Crystals of space group R-3m that contain sulfur screened by elastic constant C13

The aim was to find which of 11 crystals of space group R-3m that contain sulfur had an elastic constant C13 of 29.4 GPa, within 2.0 GPa. The elastic constant C13 was calculated with PBEsol in GPAW, one candidate at a time. The following table gives the formation energy of the candidates, as found in earlier calculations.

| candidate | formation energy (eV/atom) |
|---|---|
| PbSnS2 | −0.506 |
| CsBiS2 | −0.817 |
| Ir3Sn2S2 | −0.312 |
| BaPbS2 | −1.322 |
| LaTlS2 | −1.503 |
| LiScS2 | −1.846 |
| ScAgS2 | −1.219 |
| Mg3Sn2S2 | −0.376 |
| Ge2SeS | −0.271 |
| LiGaS2 | −0.948 |
| NaYS2 | −1.913 |

The choice of candidates followed earlier results for crystals of space group R-3m that contain sulfur, in which a higher formation energy mostly came with a higher elastic constant C13.

The first candidate, PbSnS2, gave an elastic constant C13 of 47.3 GPa.

The result exceeded the target, and BaPbS2, whose formation energy was −1.322 eV/atom, was chosen for its lower formation energy. It gave 42.2 GPa.

The value lay above the target. LiScS2, with a lower formation energy of −1.846 eV/atom, was calculated next and gave 29.1 GPa.

This was the crystal that had been looked for, and the search ended.